I searched for the share of Sr replaced by Pb at which the mean nearest-neighbour distance of Sr (fcc) comes to 3.6087 Å, with a tolerance of 0.0070 Å, running PBE in CP2K. I can only run the calculations at 0, 37.5, 50, 75 and 100 %, so the answer has to come from one of those settings.

At 50 % the first calculation gives 3.6435 Å.
That is too high, and one run doesn't tell me which way to go, so I made a second run at 75 %. It gives 3.6077 Å.
Since this is within the tolerance, I ended the search here.